# Searching crystals that contain iodine for a target minimum direct gap

Which of 9 crystals that contain iodine has a minimum direct gap of 1.9 eV, within 0.1 eV? We calculate the minimum direct gap for one candidate at a time, with vdW-DF-C09 in SIESTA. For each candidate, the mean nearest-neighbour distance comes from earlier calculations. They are listed here.

```
candidate         mean nearest-neighbour distance (Å)
SrIF (P4/nmm)                                    2.78
Zn2AsI (R3m)                                     2.47
Ag4I2BrCl (I4mm)                                 2.74
ScNbP2I2 (Pm)                                    2.59
NaAg3I4 (P-43m)                                  2.85
Cs2IF (P4/mbm)                                   3.08
HfI2F2 (Cmmm)                                    2.33
YIO (P4/nmm)                                     2.60
AuI (P4_2/ncm)                                   2.70
```

For crystals that contain iodine, earlier results point one way. When the mean nearest-neighbour distance is larger, the minimum direct gap is mostly larger too. That helps decide which candidate to try. We start with Zn2AsI. The result is 0.5 eV. That falls short. Next is AuI, whose mean nearest-neighbour distance is larger at 2.70 Å. The calculation yields 1.2 eV. Fitting a straight line to the last two results gives a mean nearest-neighbour distance of about 2.93 Å. So NaAg3I4 is next, at 2.85 Å. Its result is 1.9 eV. NaAg3I4 hits the mark at 1.9 eV. It took three runs to get there.